# Screening films that contain phosphorus for a chosen ionisation energy

This part of the report searches 9 films that contain phosphorus for one with an ionisation energy of 5.60 eV, within 0.08 eV, and the ionisation energy of each candidate is calculated in turn with rSCAN in VASP. For the structures, I used geometries that had been relaxed earlier with r2SCAN. Earlier calculations provide the band gap of all the candidates, and these values are collected in the following table.

| candidate | crystal structure | film | band gap (eV) |
|---|---|---|---|
| Sr3P4(010) | Fdd2 | 8.6 Å | 1.23 |
| B2PN(11-20) | R3m | 5.8 Å | 1.45 |
| GaInP2(11-20) | R3m | 10.0 Å | 1.32 |
| Al2PN(100) | P-4m2 | 16.0 Å | 1.00 |
| Al4As3P(010) | Cm | 9.9 Å | 2.01 |
| In3SbP2(010) | Imm2 | 6.4 Å | 0.31 |
| AlB3P2N2(010) | Cm | 7.6 Å | 1.03 |
| Ga5As3P2(100) | Imm2 | 7.9 Å | 1.38 |
| SrCaPCl(110) | P4/mmm | 12.1 Å | 1.03 |

For films that contain phosphorus, earlier results indicate that a larger band gap usually goes together with a higher ionisation energy. This helped in deciding which candidate to try.

I started with Al4As3P(010), and its ionisation energy comes out as 5.83 eV.

As this is too high, a crystal with a smaller band gap was needed, so Ga5As3P2(100) (band gap of 1.38 eV) came next and gave 5.41 eV.

Because the last result is too low, B2PN(11-20) was taken next, as its band gap of 1.45 eV is larger, and the calculation gives 5.61 eV.

As this falls within the allowed deviation from 5.60 eV, this crystal is the one that was sought, and the search stopped here.